# Tuning the strain normal to the plane of YN (rock salt) through the biaxial strain in the (110) plane

The strain normal to the plane of YN (rock salt) is to be brought to 0.85 %, within 0.08 %, by choice of the biaxial strain in the (110) plane. Runs at several settings are calculated with PBEsol in VASP. No settings other than -1.6, -0.8, +0.8 and +1.6 % are accessible for the runs.

A starting run at +1.6 % yields -0.76 %. Because a crystal that is stretched in a plane usually gets thinner across it, a value that is too low indicates on which side the next setting should lie. The setting -0.8 % was taken and yielded 0.41 %.

The linear estimate from the last two runs is about -1.70 %. At -1.6 %, the closest setting available, 0.85 % is obtained. The target of 0.85 % is reached within the tolerance. No further settings were tried.